I ask at which strain along [100] under uniaxial stress the density of Al4CuAu (Cccm) reaches 6.193 g/cm³, within 0.006 g/cm³, and answer this with MACE-MPA-0 calculations in MACE 0.3.16. Calculations were feasible at -2.4, -1.2, 0, +1.2 and +2.4 % and at no other setting.

I begin at -2.4 %, where I find 6.321 g/cm³.

At this point my result was too high. It is known that stretching a crystal usually lowers its density, so the next setting I chose was -1.2 %, and it yielded 6.287 g/cm³.

The last two runs, joined by a straight line, put the target at roughly +2.1 %. At +2.4 %, the nearest available setting, I find 6.194 g/cm³.

With 6.194 g/cm³ at +2.4 %, the target of 6.193 g/cm³ is reached after three runs.